**Selection among crystals that contain magnesium by formation energy**

The aim is to identify which of 8 crystals that contain magnesium has a formation energy of -0.64 eV/atom, within 0.06 eV/atom. The formation energy is calculated for one candidate at a time, using rVV10 in the unnamed code. Earlier calculations provide the mean nearest-neighbour distance for every candidate, as summarised in the following table.

```
candidate,structure,mean nearest-neighbour distance (Å)
MgSiTe3,R3m,2.83
MgZnSn2O4,P4/nmm,2.09
MgH6C2,P2_1/c,1.22
MgTiGe2O5,P3m1,1.99
MgGe2Br6,P-3m1,2.81
MgPb3O4,P4/mmm,2.26
Li2Mg,cubic Laves,2.90
MgPbSe2,P-6m2,2.68
```

The selection of candidates is guided by earlier results for crystals that contain magnesium, in which a larger mean nearest-neighbour distance mostly goes with a higher formation energy. The first calculation is carried out for MgTiGe2O5 and yields a formation energy of -1.97 eV/atom. This is too low, so a crystal with a larger mean nearest-neighbour distance is chosen next: Li2Mg, with a mean nearest-neighbour distance of 2.90 Å. It gives -0.01 eV/atom. The straight line through the two latest results reaches the target at a mean nearest-neighbour distance near 2.61 Å. MgPbSe2, whose mean nearest-neighbour distance of 2.68 Å is the closest among those left, gives -0.64 eV/atom. This crystal is therefore the one sought, and the search ends after three runs.